**Locating a wanted minimum direct gap among films that contain scandium**

The question addressed here is which of 8 films that contain scandium has a minimum direct gap of 0.84 eV, within 0.08 eV. The minimum direct gap is calculated with PBEsol in VASP for one candidate at a time. For each of the candidates, the mean nearest-neighbour distance is known from previous calculations, as summarised in the table that follows.

\begin{tabular}{lrrr}
\hline
candidate & crystal structure & film & mean nearest-neighbour distance (Å) \\
\hline
Sc5InN6(100) & C2/m & 9.6 Å & 2.1110 \\
Sc2BiSeBrO3(101) & – & 7 Å, Se at the surface & 2.1345 \\
Sc2AlIn2N5(010) & Imm2 & 9.1 Å & 2.1725 \\
YScInN3(100) & C2/m & 9.8 Å & 2.1495 \\
ScAlN2(11-20) & P3m1 & 8.3 Å & 1.9022 \\
ScInSeS(11-20) & – & 7 Å, Se at the surface & 2.5891 \\
YScAlN3(11-20) & P3m1 & 9.5 Å & 2.0447 \\
ScZnAlO4(11-20) & R3m & 4.8 Å & 1.8699 \\
\hline
\end{tabular}

For films that contain scandium, earlier results indicate that a larger mean nearest-neighbour distance mostly comes with a smaller minimum direct gap. This relation is used to direct the search.

The first candidate is YScAlN3(11-20), and its minimum direct gap is calculated to be 1.30 eV. The result lies above the target, so the next candidate should have a larger mean nearest-neighbour distance. This is YScInN3(100), whose mean nearest-neighbour distance is 2.1495 Å, and it yields 0.82 eV. With this result, the crystal in question is identified as the one that was sought, after two runs in total.